The question in this part is which of 11 crystals that contain oxygen has an effective electron mass of 0.279 mₑ, within 0.040 mₑ, where the effective electron mass is calculated for one candidate at a time with LDA in CP2K. Before these calculations, the structures of the crystals had been relaxed with a different method, PBEsol. The table below gives the minimum direct gap for each candidate, taken from earlier calculations.

```
candidate          minimum direct gap (eV)
ScGaCu2O4 (P-3m1)                    1.550
Mg4ZnCdO6 (P-3m1)                    2.033
ZrSi2O6 (C222)                       5.149
SiSn3O8 (C2)                         1.810
MgScGaO4 (R3m)                       3.221
LaYSc2O6 (Cm)                        3.349
MgGa3InCdO8 (R3m)                    1.829
ZrTiZn2O6 (R3)                       2.740
ScInO3 (Cc)                          2.406
CaCO3 (R-3c)                         5.058
TiSnPb2O6 (Fm-3m)                    2.444
```

Since earlier results for crystals that contain oxygen show that a larger minimum direct gap generally comes with a larger effective electron mass, this was used as a guide in the search. The first calculation was done for LaYSc2O6, and the result is 1.356 mₑ. This is too high, so the next candidate should have a smaller minimum direct gap: SiSn3O8, with a minimum direct gap of 1.810 eV, which gives 0.269 mₑ. As this falls within the allowed deviation from 0.279 mₑ, this crystal is the one that was sought, and the search stopped here.